# Finding the pressure that gives GaN5O14 (I-4) a chosen volume per atom

The goal here is to find the pressure at which GaN5O14 (I-4) has a volume per atom of 11.53 Å³, within 0.10 Å³. We answer this with rev-vdW-DF2, using VASP. The set of allowed settings is limited to 0, 1.5, 3 and 4.5 GPa.

The search begins with a run at 0 GPa, which gives 12.50 Å³. At this point the value is too high. It is known that pressure lowers the volume per atom, so the search moves to 1.5 GPa. The result there is 11.49 Å³.

With this result close enough to 11.53 Å³, the search ends after two runs. For exactly 11.53 Å³, interpolation between the runs gives a setting of about 1.44 GPa.